Among 11 crystals that contain cadmium, one with a minimum direct gap of 3.6 eV within 0.1 eV is sought. PBE calculations in CP2K 2026.2 treat one candidate at a time. Before these calculations, all structures had been relaxed with PBEsol.

Known values of mean atomic mass for all candidates:

| candidate | structure | mean atomic mass (u) |
|---|---|---|
| CdAs2O6 | P-31m | 39.81 |
| ZnCdSe2 | R3m | 83.93 |
| Cd2SnO4 | Pbam | 58.22 |
| ZnIn4CdSe8 | C2 | 90.63 |
| Cd3Te3O10 | P2_1 | 55.00 |
| Mg5Cd3S8 | P222 | 44.70 |
| Cd2Sb2O7 | Fd-3m | 52.76 |
| Cd3S3O10 | P2_1 | 37.09 |
| MgIn4CdO8 | F-43m | 51.71 |
| Cd2As3I | C2/c | 96.08 |
| ZnCdBi4Se8 | C2 | 117.53 |

Earlier results for crystals that contain cadmium show that those with a higher mean atomic mass mostly have a smaller minimum direct gap. This trend guides the choice of candidates, and it applies only to crystals that contain cadmium.

A first calculation for Cd2As3I yields 1.2 eV. The result falls short of the target. Next is Cd3S3O10, whose mean atomic mass is lower at 37.09 u, and it gives 3.6 eV. With this result the crystal meets the target of 3.6 eV, after two runs in all.